This section determines the biaxial strain in the (111) plane at which Nb3Sn (Cu3Au type) attains a density of 8.830 g/cm³, with a tolerance of 0.008 g/cm³. All runs use PBE in VASP. Runs are possible at -1.5, -1, -0.5 and 0 % and at no other setting.

The first run, at -1.5 %, gives 8.929 g/cm³.

At this stage the value is too high. Because stretching a crystal usually lowers its density, the search moves to -1 %. The result is 8.878 g/cm³.

By a linear estimate, the target lies at about -0.53 %. The closest setting we can use is -0.5 %, which gives 8.826 g/cm³.

The tolerance is satisfied. The search therefore ends.